The Fermi velocity of crystals of space group F-43m: locating a chosen value

Here 8 crystals of space group F-43m are searched for a Fermi velocity of 10.4 ×10⁵ m/s, within 0.2 ×10⁵ m/s, with one candidate at a time calculated by PBEsol in CP2K. The table below summarises the mean nearest-neighbour distance of the candidates, known from earlier calculations.

```
candidate,mean nearest-neighbour distance (Å)
LuAlNiRe,2.7142
LiMgAuPd,2.7323
LiCd2Ge,2.9273
Li2InPd,2.7417
Li2AlPd,2.6232
Li2GaPd,2.6085
Li2AgSn,2.8373
AlNiRuW,2.5825
```

Since earlier results for crystals of space group F-43m show a larger mean nearest-neighbour distance mostly going with a higher Fermi velocity, the candidates are chosen accordingly.

For LiMgAuPd, the first candidate, the result is 8.6 ×10⁵ m/s. Since the result is too low, the next candidate has a larger mean nearest-neighbour distance. This is Li2InPd, at 2.7417 Å, and it gives 8.9 ×10⁵ m/s. Too low a result calls for a larger mean nearest-neighbour distance, and Li2AgSn, with 2.8373 Å, gives 10.5 ×10⁵ m/s. The crystal thus meets the target within the tolerance, and the search ended.